## Finding the shear strain between [110] and [001] that gives NiSi2 (fluorite) the minimum optical phonon frequency we want

You wanted to know at which shear strain between [110] and [001] NiSi2 (fluorite) has a minimum optical phonon frequency of 307.42 cm⁻¹, to within 1.00 cm⁻¹. I ran r2SCAN in the unnamed code at several settings to find out. Runs are possible at 0, +2.25, +4.5 and +6.75 % and at no setting in between.

At 0 %, the first result was 318.14 cm⁻¹.

After the first result came back too high at an end of the range, the search could only go one way. +2.25 % was next in line and returned 307.52 cm⁻¹.

Since that falls inside the tolerance, no further runs were needed. In total it took two runs.